In this part I wanted to find out which of 12 crystals of space group Pm-3m that contain oxygen has a linear thermal expansion coefficient at 300 K of 13.24 ×10⁻⁶/K, within 0.50 ×10⁻⁶/K. I calculated the linear thermal expansion coefficient at 300 K for one candidate at a time with PBEsol in Quantum ESPRESSO 7.5. For each candidate, the Debye temperature is known from earlier calculations, as shown in the following table.

| candidate | elastic Debye temperature (K) |
|---|---|
| Sr3SnO | 308.5 |
| SrCd3O4 | 382.7 |
| Ca3PbO | 354.1 |
| Sc3AlO | 578.6 |
| Sc3InO | 473.5 |
| Sr3CaO4 | 477.4 |
| Sc3GaO | 530.6 |
| BaSr3O4 | 392.7 |
| TaO | 528.6 |
| NbO | 672.0 |
| Sr3PbO | 273.9 |
| Ba3PbO | 209.6 |

My choice was guided by a trend in earlier results for crystals of space group Pm-3m that contain oxygen: those with a higher Debye temperature mostly have a smaller linear thermal expansion coefficient at 300 K. For Sc3InO, the first candidate, I got a linear thermal expansion coefficient at 300 K of 10.81 ×10⁻⁶/K. To bring the result up, I went to SrCd3O4, which has a lower Debye temperature (382.7 K). Its result was 16.44 ×10⁻⁶/K. From a linear estimate based on the last two results, the target should lie near a Debye temperature of 434.3 K. The closest remaining candidate was BaSr3O4, at 392.7 K, which gave 14.43 ×10⁻⁶/K. In the end, the search gave no crystal in the range I needed. My results and the search rule placed the wanted Debye temperature between 392.7 K and 473.5 K, and none of the candidates still open to me has a value there. The nearest result I obtained belongs to BaSr3O4, with 14.43 ×10⁻⁶/K.